This section looks for an elastic constant C44 of 117 GPa, within 2 GPa, among 9 crystals of space group Pm-3m that contain nitrogen. We compute the elastic constant C44 of each candidate separately, with PET-OMat-S in UPET. The formation energy of each candidate is known from earlier calculations. The values are listed below.

```
candidate  formation energy (eV/atom)
GaCo3N                         -0.166
ScIn3N4                        -0.256
ScAl3N4                        -1.295
Cr4C3N                         -0.007
Ti3InN4                        -1.043
In4C3N                          1.181
Sc4CN3                         -1.506
GaCd3N                          0.454
Nb4C3N                         -0.630
```

For crystals of space group Pm-3m that contain nitrogen, a higher formation energy mostly goes with a lower elastic constant C44. The search uses this trend to pick candidates.

First comes Cr4C3N. Its result is 98 GPa. Since the result is too low, GaCo3N comes next. Its formation energy of -0.166 eV/atom is lower. The calculation gives 69 GPa. For GaCo3N, the value moved away from the target, contrary to the rule of thumb. The formation energy alone does not decide the result. We continue. Since the result is too low, Ti3InN4 comes next. Its formation energy of -1.043 eV/atom is lower. The calculation gives 115 GPa. This crystal meets the target of 117 GPa. No more candidates need testing.